Target: a minimum direct gap of 1.34 eV, within 0.10 eV, among 13 crystals of three elements. Each candidate is calculated in turn using r2SCAN in the unnamed code. The formation energy of each candidate, from earlier calculations, is listed below.

| candidate | structure | formation energy (eV/atom) |
|---|---|---|
| Si2GeSn | P31m | 0.092 |
| HfSiC2 | P6_3mc | -0.190 |
| ZrTiO4 | Pnc2 | -3.512 |
| HfTiS4 | P-4m2 | -1.329 |
| Al2InN3 | P3m1 | -0.991 |
| Ga4In3As7 | R3m | -0.396 |
| SrGeO3 | P6_3mc | -2.354 |
| GeSnO4 | P-6m2 | -1.474 |
| CuInS2 | I-42d | -0.659 |
| Si7PbC8 | P3m1 | -0.011 |
| MgZnSe2 | P3m1 | -1.138 |
| Al5Sb4As | I-4 | -0.331 |
| BaTiO3 | Amm2 | -3.412 |

Earlier results for crystals of three elements show that those with a higher formation energy mostly have a smaller minimum direct gap, which guides the choice.

1. Candidate one is Al5Sb4As: 2.05 eV.
2. The last result is too high, so a crystal with a higher formation energy comes next: Si2GeSn, at 0.092 eV/atom. It gives 0.61 eV.
3. Drawing a straight line through the last two points gives a formation energy of roughly -0.122 eV/atom. Nearest among the rest is HfSiC2 (-0.190 eV/atom), yielding 1.39 eV.

The search ends with this crystal, which meets the target after three runs.